For ZnSiN2 (R-3m), the strain along [0001] under uniaxial stress is sought at which the volume per atom equals 8.55 Å³, within 0.01 Å³. Calculations with PET-MAD-S 1.6, carried out in UPET 0.3.1, provide the answer. The available settings are restricted to 0, +0.8, +1.6 and +2.4 %, and no intermediate values can be computed.

At +1.6 %, the starting point, the result is 8.60 Å³. At this stage the result is too high. It is known that stretching a crystal usually gives it more volume, and the search therefore moves to 0 %, where the value is 8.50 Å³. A linear estimate from the last two results places the target near +0.80 %. The run is therefore made at +0.8 %, the closest setting available, and yields 8.55 Å³. The deviation from the target is within the tolerance, and the search ends here.